For FePd6Pt (P4/mmm), we vary the strain along [110] under uniaxial stress until the volume per atom matches 15.173 Å³ within 0.006 Å³. All runs use SevenNet-0 in SevenNet 0.13.0. The available settings are limited to 0, +1.2, +2.4 and +3.6 %.

The search begins at 0 %, which gives 15.063 Å³.

So far the result is too low. From physics, stretching a crystal usually gives it more volume. This points to +1.2 %, and the run gives 15.108 Å³.

The last two runs define a straight line that meets the target at about +2.9 %. We therefore calculate at +2.4 %, the nearest option, which gives 15.146 Å³.

From a straight line through the two most recent runs, the target lies at roughly +3.3 %. At +3.6 %, the closest available setting, we find 15.176 Å³.

This value is within the tolerance, which ends the search.